Sr2SnPbO6 (P4/mmm): reaching a target mean nearest-neighbour distance by varying the pressure

Here I looked for the pressure that gives Sr2SnPbO6 (P4/mmm) a mean nearest-neighbour distance of 2.216 Å, allowing a deviation of 0.001 Å. All runs used r2SCAN in the unnamed plane-wave code. One thing to be aware of is that the setting cannot be varied freely. Runs are possible at 0, 2, 4 and 6 GPa and at no other values.

The first run, at 2 GPa, gives 2.206 Å. The current result is too low, and pressure usually brings the atoms closer together. Putting those two together, the next setting to try was 0 GPa. It gave 2.215 Å. This result is within the tolerance, which ends the search.